The aim is to find the biaxial strain in the (100) plane at which the volume per atom of MnFe2Ni5Pd4 (Pmm2) reaches 12.40 Å³, to within 0.02 Å³. Calculations with PBEsol in VASP are used for this. Calculations are restricted to -1.2, 0, +1.2 and +2.4 %, with no values in between.

At 0 %, the first result is 12.27 Å³. Current value: too low. As stretching a crystal usually gives it more volume, the search turns to +1.2 %, which returns 12.39 Å³. This is within the tolerance, so the search ends.